Using PBE in Quantum ESPRESSO, I searched for the share of Mg replaced by Ca at which MgF2 (rutile) has a lattice parameter a of 4.70 Å, within 0.03 Å. Calculations are possible at 0, 25, 50, 75 and 100 % only, and at no other setting.

At 25 %, the first run gives 4.84 Å.

That is too high, and one run does not show which way to go, so I made a second run at 0 %. It gives 4.70 Å.

The result meets the target of 4.70 Å within the tolerance, so the search ends after two runs.